The question is: what share of Mg replaced by Cd brings the volume per atom of MgO (rock salt) to 13.6 Å³, to within 0.2 Å³? The calculations use SevenNet-l3i5 in SevenNet. Only the following settings can be used in a run: 0, 25, 50, 75 and 100 %.

We start at 25 %. The result is 11.0 Å³. The value is below the target. With only one run we cannot tell which way to move, so we try 50 %. The result is 12.0 Å³. The linear estimate from the last two runs is about 90 %. At 100 %, the nearest available setting, the result is 13.7 Å³. This result is within the tolerance, and the search ends after three runs.